Here we search for the biaxial strain in the (100) plane that gives Zr3Si5C8 (P-4) a volume per atom of 12.204 Å³, with a tolerance of 0.007 Å³, by running LDA calculations in VASP. Runs are available at 0, +0.5, +1 and +1.5 % and at no other settings.

Our starting point is 0 %, which gives 12.149 Å³.

The value so far is too low. We know that stretching a crystal usually gives it more volume, so the next setting to try is +1 %. It gives 12.249 Å³.

A straight line through the last two runs reaches the target at about +0.55 %. The nearest available setting is +0.5 %, which gives 12.199 Å³.

This is within the tolerance of the target, so the search ends here after three runs.